Here the question is which crystal among 10 crystals that contain potassium reaches an effective electron mass of 2.051 mₑ, within 0.070 mₑ. We calculate the effective electron mass candidate by candidate with PBEsol in ABINIT 10.8.3. From earlier calculations we know the band gap of each candidate, and these values are collected in the table that follows.

```
candidate         band gap (eV)
K3NaTeSeO6 (P3)           3.828
K3I2Cl (P-3m1)            3.780
KLuS2 (R-3m)              2.108
K2GeSnO4 (C2)             2.477
KLiH2S2 (P-4m2)           2.960
Rb2KNbO8 (I-42m)          2.843
KClO3 (P2_1/m)            5.427
KInTe2 (I4/mcm)           0.902
KAg2PS4 (I-42m)           1.147
K2TaNbO6 (Amm2)           1.988
```

Earlier results for crystals that contain potassium show that those with a larger band gap mostly have a larger effective electron mass, and we use this to guide the choice of candidates.

1. We start with K2GeSnO4, whose effective electron mass comes out as 1.199 mₑ.
2. The result lies below the target. Following the rule of thumb, we pick a crystal whose band gap is larger, namely K3NaTeSeO6 (3.828 eV), and obtain 1.359 mₑ.
3. Because the value is below the target, we look for a larger band gap and take KClO3 (5.427 eV). Its result is 2.008 mₑ.

This crystal is therefore the one we were looking for, and the search ends here.